From a set of 12 crystals of space group Cmmm, a crystal with a formation energy of −1.8097 eV/atom, within 0.1000 eV/atom, is to be found by successive r2SCAN calculations with the unnamed code. The mean nearest-neighbour distance of each candidate, as known from earlier calculations, is listed in the following table.

| candidate | mean nearest-neighbour distance (Å) |
|---|---|
| NbW7 | 2.738 |
| Ni3PtSi8 | 2.350 |
| Mg7ZnSe8 | 2.708 |
| ZrTiO4 | 1.989 |
| BaCu3O4 | 2.029 |
| SrCo2O3 | 1.985 |
| In3Sn | 3.311 |
| TiTa | 2.823 |
| Zr2Hf2CN3 | 2.284 |
| Zr2Sn3O10 | 2.071 |
| Ga2AgAs2 | 2.672 |
| V5Al | 2.515 |

The choice of candidates is guided by earlier results for crystals of space group Cmmm, in which those with a larger mean nearest-neighbour distance mostly show a higher formation energy. Calculation of the first candidate, Zr2Sn3O10, gives −2.5764 eV/atom. A larger mean nearest-neighbour distance is sought next because the value is too low, and Ni3PtSi8, with a mean nearest-neighbour distance of 2.350 Å, gives −0.3452 eV/atom. From a straight line through the two most recent results, a mean nearest-neighbour distance of about 2.167 Å is expected to meet the target. Zr2Hf2CN3 (2.284 Å) comes closest among those left and gives −1.7615 eV/atom. This result is within the tolerance, so this crystal was identified as the one sought.